At which shear strain between [010] and [100] does the mean nearest-neighbour distance of Fe6Co5Ni (Pmmm) come to 2.455 Å, within 0.002 Å? This is answered by MEAM calculations carried out in LAMMPS. The settings available for runs are limited to 0, +1.5, +3 and +4.5 %.

The first run, at 0 %, gives 2.467 Å. The opening run at the outermost setting gave too high a value. The search was accordingly continued on the only side left, with +1.5 %, for which 2.454 Å was obtained. With this, 2.455 Å is matched within the tolerance after two runs, and the search is closed.